For MgAl3 (Cmmm), the aim is a strain normal to the plane of -3.4 %, within 0.3 %, and the quantity to be varied is the biaxial strain in the (001) plane. The calculations were carried out at the PBE+D4 level in CP2K 2026.2. Calculations are, however, available only at -3, -1.5, +1.5 and +3 %, so the answer must be drawn from these settings alone.

The calculation at -1.5 % returns 1.2 %. +3 % is the setting taken next. The reasoning is straightforward: the value is at present too high, and a crystal that is stretched in a plane usually gets thinner across it. At +3 % the calculation gives -3.4 %. With the target met to within the tolerance, nothing further is required.